This entry tracks the search for the biaxial strain in the (0001) plane that brings the volume per atom of Sc3In2N5 (R-3m) to 12.31 Å³, within 0.05 Å³, using PET-MAD-S 1.6 calculations in UPET. Runs exist for -3, -1.5, 0, +1.5 and +3 % and for no other settings.

Starting at 0 %, we get 11.78 Å³. The value so far is too low. Since stretching a crystal usually gives it more volume, the next setting to try is +3 %, which gives 12.33 Å³. This lands within the tolerance around the target of 12.31 Å³, so no further runs are needed. An interpolation between the runs puts the exact value of 12.31 Å³ at about +2.89 %.